Among 13 crystals of space group Cm, the task is to identify a crystal whose longitudinal speed of sound equals 3.582 km/s within 0.200 km/s. Each candidate in turn is calculated with PET-MAD-S 1.6 in UPET 0.3.1. The volume per atom of each candidate, known from earlier calculations, is listed in the table below.

| candidate | volume per atom (Å³) |
|---|---|
| Cd3Hg2Te4S | 33.21 |
| AlGa5N6 | 11.21 |
| Ag3TeC3S2N3 | 24.97 |
| Ga5SbAs3P | 23.38 |
| Al2GaAsN2 | 13.83 |
| Al2PN | 14.70 |
| VGaSb4S10 | 24.88 |
| Y2ScInN4 | 13.38 |
| Sc3GaP4 | 24.61 |
| Sc2Sn2Te5 | 31.81 |
| Zn3HgTe3Se | 28.69 |
| Ta5NbC3 | 13.87 |
| Ga2InSb2As | 28.59 |

Earlier results suggest a useful rule for crystals of space group Cm: where the volume per atom is larger, the longitudinal speed of sound is mostly lower. The search followed this rule in choosing candidates.

The search begins with Al2GaAsN2, for which the calculation gives 7.389 km/s. This is too high, so a crystal with a larger volume per atom is tried next: Ga2InSb2As, whose volume per atom is 28.59 Å³. It gives 3.983 km/s. The last two results define a straight line that reaches the target at a volume per atom of about 30.33 Å³. Of the candidates not yet calculated, Sc2Sn2Te5 (31.81 Å³) is closest, and its result is 3.470 km/s. The result agrees with the target of 3.582 km/s within the tolerance, and the search among the crystals ends here.